This entry searches 10 crystals of four elements for one with an effective hole mass of 0.65 mₑ, within 0.07 mₑ. Candidates are calculated one by one with r2SCAN in the unnamed code. Structures were relaxed with PBEsol before these calculations.

Known band gap, taken from earlier calculations, per candidate:

| candidate | structure | band gap (eV) |
|---|---|---|
| Mg3ZnSi4N8 | P1 | 4.304 |
| AlGa2BP4 | P3m1 | 0.914 |
| ScAl3Ga2N6 | Cm | 3.615 |
| KScTi2O6 | Amm2 | 2.872 |
| SrSc2ZrO6 | Pmc2_1 | 4.101 |
| Ga3In2AsN4 | P1 | 0.603 |
| MgTaNbO6 | P-42_1m | 2.862 |
| Cs2GePbCl6 | Fm-3m | 1.546 |
| Mg3ZrHf2O9 | P4/mmm | 1.471 |
| Cs2Pt3Se2S2 | Fmm2 | 1.662 |

The choice follows a trend seen in earlier results for crystals of four elements. There, a larger band gap mostly means a larger effective hole mass. The first candidate is Ga3In2AsN4. Its effective hole mass is 0.17 mₑ. The result is below the target. Mg3ZrHf2O9 has a larger band gap (1.471 eV) and is tried next. It gives 1.70 mₑ. By a straight line through the two latest results, the target lies near a band gap of 0.875 eV. AlGa2BP4 is closest among the rest, at 0.914 eV, and gives 0.32 mₑ. No match found. Going by the results so far and the search rule, the wanted crystal should have a band gap from 0.914 eV to 1.471 eV. No untried candidate has a band gap in this range. The closest result was 0.32 mₑ, for AlGa2BP4.